We look among 11 films that contain titanium for an ionisation energy of 7.8 eV within 0.1 eV, calculating one candidate after another with HSE06 in VASP. The crystal structures were relaxed beforehand with r2SCAN.

From earlier calculations, the candidates have the following band gaps.

```
candidate	crystal structure	film	band gap (eV)
TiSiC2(11-20)	P3m1	8.1 Å	1.79
TiRhAs(110)	half-Heusler	8.2 Å	0.63
ThTi2O6(010)	C2/m	7.6 Å	4.75
TiRuTe(110)	half-Heusler	10.7 Å	0.88
TiSnS4(110)	Imma	5.0 Å	1.83
HfTiS4(010)	Cmmm	16.8 Å	0.96
TiGeO4(001)	P2_1/c	7.4 Å	3.54
Li2TiF6(001)	P4_2/mnm	18.1 Å	6.70
TiO2(010)	Pbcn	11.2 Å	4.14
HfTiO4(010)	P2_12_12	5.1 Å	4.54
HfTiSe4(010)	P2_1/m	7.7 Å	1.58
```

Guide: for films that contain titanium, earlier results show a higher ionisation energy mostly where the band gap is larger.

The first run, for Li2TiF6(001), gives 10.0 eV.

Above the target, so a smaller band gap is needed: TiO2(010), at 4.14 eV, gives 8.1 eV.

Linear estimate from the last two results: band gap about 3.74 eV. Closest remaining: TiGeO4(001) at 3.54 eV, result 7.8 eV.

The result meets 7.8 eV within the tolerance, and this crystal is the one looked for.